The question here is which of 11 crystals of space group P3m1 that contain phosphorus has a band gap of 1.60 eV, to within 0.05 eV. I calculated the band gap of the candidates one after another with PBE, using Quantum ESPRESSO. The structures used here had been relaxed with PBEsol in advance. The following table lists the mean atomic mass, already known for every candidate.

<table>
<tr><th>candidate</th><th>mean atomic mass (u)</th></tr>
<tr><td>AlGa2P3</td><td>43.2</td></tr>
<tr><td>MnCdSn2P2N2</td><td>61.8</td></tr>
<tr><td>CdSnPN</td><td>69.0</td></tr>
<tr><td>Mn2PCl</td><td>44.1</td></tr>
<tr><td>Al2GaAs2P</td><td>50.8</td></tr>
<tr><td>Ga3SbAsP</td><td>72.8</td></tr>
<tr><td>In3AsP2</td><td>80.2</td></tr>
<tr><td>GaInP2</td><td>61.6</td></tr>
<tr><td>AlInAsP</td><td>61.9</td></tr>
<tr><td>Al3SbAsP</td><td>51.4</td></tr>
<tr><td>AlIn2SbP2</td><td>73.4</td></tr>
</table>

For crystals of space group P3m1 that contain phosphorus, previous results indicate that the band gap is mostly smaller when the mean atomic mass is higher. This guided my selection. The first candidate was AlIn2SbP2, for which I obtained a band gap of 0.00 eV. The result lies below the target, which calls for a lower mean atomic mass. I took AlGa2P3, at 43.2 u, and its calculation gave 1.59 eV. With this result inside the tolerance, I identified this crystal as the one sought.